## A search among crystals that contain oxygen for a given transverse speed of sound

The aim of this search is to find which of 11 crystals that contain oxygen has a transverse speed of sound of 3.8 km/s, within 0.1 km/s. The transverse speed of sound is calculated for one candidate at a time with MACE-MPA-0 in MACE 0.3.16.

The volume per atom of each candidate is known from earlier calculations and is listed below.

| candidate | structure | volume per atom (Å³) |
|---|---|---|
| CaLu2CrO6 | R-3 | 12.8 |
| Ba2SrPb3O9 | Pm | 16.3 |
| La4TeS3O4 | Cm | 20.6 |
| SiSn3O8 | P2 | 11.1 |
| SrHf2PbO6 | Pmm2 | 14.4 |
| TaNbV2O10 | Pm | 13.6 |
| Li2NbFe3O8 | R-3m | 11.6 |
| YScIn2O6 | P-3m1 | 14.0 |
| Sc2Ga2SiO8 | C2/m | 11.9 |
| MgGa2O4 | R3m | 10.6 |
| Cd2Sb2O7 | Fd-3m | 12.9 |

Within crystals that contain oxygen, earlier results suggest that the transverse speed of sound is mostly lower where the volume per atom is larger. The candidates are chosen with this in mind. The first candidate is Ba2SrPb3O9, whose transverse speed of sound comes out as 1.7 km/s. Since the value falls short of the target, the next candidate was chosen with a smaller volume per atom. This is MgGa2O4, at 10.6 Å³, and the result was 3.8 km/s. This crystal is therefore the one sought, and the search is concluded after two runs.